The aim was to find the biaxial strain in the (0001) plane at which the volume per atom of Fe5Si3 (P6_3/mcm) reached 11.11 Å³, within 0.03 Å³. This was done with PET-OMat-S calculations in UPET. The calculations were restricted to the settings -3.6, -2.4, -1.2 and 0 %, and no other values were accessible.

The first run, at 0 %, gave 11.32 Å³.

The value so far was too high. Since stretching a crystal usually gives it more volume, the next run used −2.4 %, which gave 10.95 Å³.

A straight line through the last two runs reached the target at about −1.4 %. The nearest available setting was −1.2 %, which gave 11.12 Å³.

This met the target within the tolerance, which concluded the search.